Selection of a crystal from crystals that contain tellurium by its band gap

The search is for a crystal among 11 crystals that contain tellurium whose band gap is 1.827 eV within 0.060 eV. Calculations with WC in FLEUR are done for one candidate at a time. The structures used were not relaxed with the present method but had been relaxed earlier with HSE06. Already known for each candidate is the mean atomic mass, as listed here:

```
candidate	structure	mean atomic mass (u)
CdTe	wurtzite	120
Ga3CuP2Te2	P-4m2	74
Mg4Te3S	Cm	64
PbTe	rock salt	167
SnPb5Te6	C2/m	160
Ca5TeSe4	I4/m	64
HgPbTe2	P-4m2	166
MgCdTe2	P-4m2	98
Mg3CdTe4	P-43m	87
GeTe	R3m	100
CaAl2Te4	P-42m	86
```

Among crystals that contain tellurium, band gap mostly falls as mean atomic mass rises according to earlier results. This trend was used to pick the next candidate.

The search begins with CdTe. Its band gap comes out as 0.562 eV. As the result is below the target, Mg4Te3S was chosen next for its lower mean atomic mass (64 u). This gives 1.799 eV. This crystal meets the tolerance and is the one that was looked for.